Calculations with r2SCAN+D3(BJ) in GPAW are used to find the pressure for which MoTe4Br (P-1) attains a mean nearest-neighbour distance of 2.750 Å, to within 0.001 Å. The settings considered here are restricted to 0, 1, 2 and 4 GPa.

The first run, at 2 GPa, yields 2.740 Å. It is known that pressure usually brings the atoms closer together. With the current value too low, the calculation was therefore repeated at 1 GPa, which yielded 2.745 Å. A straight line through the last two runs reaches the target at about 0.0 GPa. The nearest available setting, 0 GPa, gives 2.750 Å. The result is therefore sufficiently close to the target of 2.750 Å, and no further runs were needed.

A complete list of the runs, arranged chronologically, is given in the following table.

\begin{tabular}{lr}
\hline
pressure (GPa) & mean nearest-neighbour distance (Å) \\
\hline
2 & 2.740 \\
1 & 2.745 \\
0 & 2.750 \\
\hline
\end{tabular}